Among 10 crystals that contain nitrogen, I looked for one with an effective electron mass of 1.8 mₑ (within 0.1 mₑ), calculating candidates one by one with HSE06+D3(BJ) in the unnamed plane-wave code. The table below gives the minimum direct gap of the candidates, taken from earlier calculations.

```
candidate	structure	minimum direct gap (eV)
HgH4C3Br2N	P-1	3.940
H4C4NO	C2/c	3.738
HgH4C3NF2	P-1	4.000
ZnH10C10Br4N2	P2_1/c	2.861
C8NCl4	P-1	1.869
HgH4C3NCl2	P-1	4.185
ZnH10C10N2F4	P2_1/c	3.903
SeC2S2N2	Pnma	3.596
H4C9N2O	C2/m	2.874
H3C8NOF2	P2_1/c	1.692
```

Earlier results for crystals that contain nitrogen show that those with a larger minimum direct gap mostly have a smaller effective electron mass, and this is used to guide the choice of candidates. For the first candidate, ZnH10C10N2F4, the effective electron mass comes out as 2.6 mₑ. The value is too high. Moving to a larger minimum direct gap, the next candidate was HgH4C3NCl2, with 4.185 eV, and it gave 1.8 mₑ. This crystal is accordingly the one that was being looked for, and no further candidates need to be examined.